For FeNi2S4 (spinel), we search for the biaxial strain in the (111) plane that gives a volume per atom of 13.92 Å³ within 0.02 Å³, calculating each setting with PBEsol in VASP 6.6.1. Keep in mind that calculations are available only at -1.5, -0.75, 0, +0.75 and +1.5 %, so the answer has to be one of these settings.

Starting at 0 %, we find 14.11 Å³. So far the result is too high. Recall that stretching a crystal usually gives it more volume. Following that, we try -1.5 % next and obtain 13.92 Å³. This meets the target of 13.92 Å³ within the tolerance, so no further runs are needed.